# Screening crystals that contain germanium by effective hole mass

Calculations with VASP, using r2SCAN, are performed candidate by candidate in order to find which of 11 crystals that contain germanium has an effective hole mass of 0.36 mₑ, within 0.08 mₑ. The table below lists the band gap of each candidate, taken from calculations carried out previously.

```
candidate      structure  band gap (eV)
BaHgGeSe4           Ama2           1.64
TiSi2Ge4SnO16       Pmm2           2.20
LuNbSiGeO8         I-4m2           3.34
Hf3Si6Ge3N16          P1           3.45
In2Ge2O7            C2/m           2.68
Si3Ge5Sn2C10          C2           1.54
MgGeAs2            I-42d           1.19
Si7GeC8            F-43m           1.79
Mg3BeGe4P8            C2           1.38
Hf2GeN4            P-3m1           0.80
TiCu4GeS6             Cm           0.30
```

Among crystals that contain germanium, a larger band gap has generally gone together with a larger effective hole mass in earlier results. The search makes use of this. Starting with MgGeAs2, one obtains an effective hole mass of 0.19 mₑ. The value lies below the target, and Mg3BeGe4P8, whose band gap of 1.38 eV is larger, is tried next. The result is 0.32 mₑ. This is the crystal that was sought, and the search ends after two runs.